The objective was a strain normal to the plane of 2.30 % (tolerance 0.20 %) for RbLaS2 (R-3m), adjusted through the biaxial strain in the (10-10) plane. Runs were done in UPET with PET-OMAD-S. Runs were possible only at -2.4, -1.2, +1.2 and +2.4 %.

At -1.2 %, the initial run yielded 1.02 %. The last result was too low. The next setting, -2.4 %, was chosen on the side indicated by the fact that a crystal that is stretched in a plane usually gets thinner across it. It gave 2.22 %. That value lay within the tolerance, and the search was closed.